Which of the 9 crystals that contain tellurium has an effective hole mass of 0.130 mₑ, within 0.030 mₑ, is found by calculating candidates in turn with rev-vdW-DF2 in VASP.

Earlier calculations give the band gap for each candidate, as listed below.

```
candidate     structure  band gap (eV)
ScGeSb3Te7         P3m1           0.40
Mo2Te3Se           Pmm2           0.65
W2TeSe3           P-3m1           0.67
Sc3SbTe4Se2          Pm           0.52
KNaGa2Te4          I422           0.30
W3Te4Se2           P3m1           0.47
Ge7SnTeSe5S2         Pm           0.63
As4Te3S3             Cm           0.37
TeI2             rutile           0.51
```

The choice is guided by earlier results for crystals that contain tellurium: in these, a larger band gap mostly comes with a larger effective hole mass.

First candidate: TeI2, with 0.475 mₑ. Too high, so a smaller band gap is chosen: ScGeSb3Te7, at 0.40 eV. Result: 0.128 mₑ. This is the crystal that was looked for. The search took two runs.